Among 13 crystals that contain nitrogen, a crystal is sought whose Debye temperature is 1215 K ± 10 K. Candidates are calculated one by one with MACE-MPA-0 in MACE. Values of mean atomic mass, already known for all candidates, are as follows.

| candidate | structure | mean atomic mass (u) |
|---|---|---|
| Sc5Ga2N7 | R-3m | 33 |
| AlN | NiAs type | 20 |
| LuY2N3 | Immm | 66 |
| LaY3Si6N8O6 | Cm | 33 |
| Ti2MoN3 | P-3m1 | 39 |
| Hf2SiN4 | Imma | 63 |
| AlGa3P2N2 | Cmm2 | 41 |
| Sc2AlInN4 | P-4m2 | 36 |
| TiNbN2 | P4/mmm | 42 |
| Zr3NbW2N6 | Cm | 68 |
| AlIn3N4 | R-3m | 53 |
| Mg4VN4 | P-43m | 23 |
| Hf2Ti2CN3 | Pmm2 | 63 |

In earlier results for crystals that contain nitrogen, the Debye temperature mostly falls as the mean atomic mass rises: a higher mean atomic mass goes with a lower Debye temperature. The candidates are chosen accordingly.

1. The first candidate is Sc5Ga2N7, with a Debye temperature of 732 K.
2. The result falls short of the target. The next candidate has a lower mean atomic mass: AlN (20 u), giving 1220 K.

This crystal is the one sought, and the search ends after two runs.